The aim is to find, among 9 crystals of space group R3 that contain oxygen, a crystal whose transverse speed of sound is 3.36 km/s to within 0.02 km/s. Candidates were calculated one after another using PET-OMAD-S in UPET 0.3.1.

The known mean atomic masses of the candidates are as follows.

| candidate | mean atomic mass (u) |
|---|---|
| Li7BiO6 | 25.25 |
| Li2TiMoO6 | 25.37 |
| Li2MoSnO6 | 32.45 |
| Mg2TiSiO6 | 22.06 |
| Li2HfMoO6 | 38.43 |
| Li2NbBiO6 | 41.18 |
| Li2ZrMoO6 | 29.70 |
| Na2ZrMoO6 | 32.91 |
| Li2NbVO6 | 25.37 |

Among crystals of space group R3 that contain oxygen, a higher mean atomic mass has in earlier results mostly gone together with a lower transverse speed of sound, and the search makes use of this.

Starting with Li2MoSnO6, the result is 3.98 km/s. The value lies above the target. Li2HfMoO6, whose mean atomic mass is higher at 38.43 u, is therefore calculated next and gives 3.36 km/s. This crystal meets the target within the tolerance and is the one sought.